# HfTaSnS6 (P3m1): adjusting pressure to reach a given change in volume per atom

We looked for the pressure that brings the change in volume per atom of HfTaSnS6 (P3m1) to -2.718 % (tolerance 0.300 %), calculating with PBE+D3(BJ) in GPAW 26.7.0. Only 1, 2, 3 and 4 GPa can be used as settings for the runs.

We started at 2 GPa, which gives -4.555 %.
Too low, but a single run gives no direction, so we added a run at 4 GPa. It gives -7.751 %.
A straight line through the last two runs reaches the target at about 0.9 GPa. The nearest available setting is 1 GPa, which gives -2.535 %.
At 1 GPa the result, -2.535 %, meets the target. The search needed three runs.